This entry seeks the biaxial strain in its plane at which ReWSe3S (single layer) has a density of states near the Fermi level of 0.447 states/eV per atom. A deviation of 0.007 states/eV per atom is accepted. The runs use PBEsol in Quantum ESPRESSO 7.5. Runs are available only at the following settings: -1.5, 0, +1.5 and +3 %.

The search starts at 0 %. The value there is 0.405 states/eV per atom. The value is too low. One run gives no direction. The second run, at +3 %, yields 0.523 states/eV per atom. A straight line through the last two runs reaches the target at about +1.1 %. The nearest available setting is +1.5 %. It gives 0.451 states/eV per atom. The result matches the target of 0.447 states/eV per atom within the tolerance. The search stops after three runs.

All runs described above appear in the following table. They are given in the order of execution.

| strain (%) | DOS within 0.2 eV of the Fermi level (states/eV per atom) |
|---|---|
| 0 | 0.405 |
| 3 | 0.523 |
| 1.5 | 0.451 |